In this example we have 15 crystals of space group I4mm that contain silicon and want to find one whose shear modulus is 69 GPa, within 4 GPa. The shear modulus is calculated for one candidate at a time, using PET-OMat-S in UPET.

The table below lists the formation energy of all candidates, taken from calculations done earlier.

| candidate | formation energy (eV/atom) |
|---|---|
| TaW2Si3Ge3 | −0.156 |
| VW2Si3Ge3 | −0.147 |
| Ni6SiS2 | −0.372 |
| CoNiIrSi6 | −0.439 |
| Ni4Pd3SiGe4 | −0.302 |
| CoPdRuSi6 | −0.335 |
| VSiGe | −0.220 |
| TiCoNiSi6 | −0.374 |
| LaGaNi2Si | −0.662 |
| W3MoSi4Ge4 | −0.140 |
| NbW2Si3Ge3 | −0.178 |
| Ti2V2Si4As3P | −0.533 |
| VWSi | −0.217 |
| TmFe2SiGe | −0.565 |
| NbVWSi6 | −0.387 |

A helpful pattern comes from earlier results for crystals of space group I4mm that contain silicon: when the formation energy is higher, the shear modulus is mostly higher too. We use this to decide where to look.

To get started, we calculate VW2Si3Ge3 and obtain 134 GPa. The result is too high. Following our rule, we turn to NbVWSi6, which has a lower formation energy of −0.387 eV/atom, and obtain 128 GPa. This is too high, so we next try a crystal with a lower formation energy: TmFe2SiGe, whose formation energy is −0.565 eV/atom. It gives 66 GPa. This crystal therefore meets the target of 69 GPa within the tolerance, and the search stops after three runs.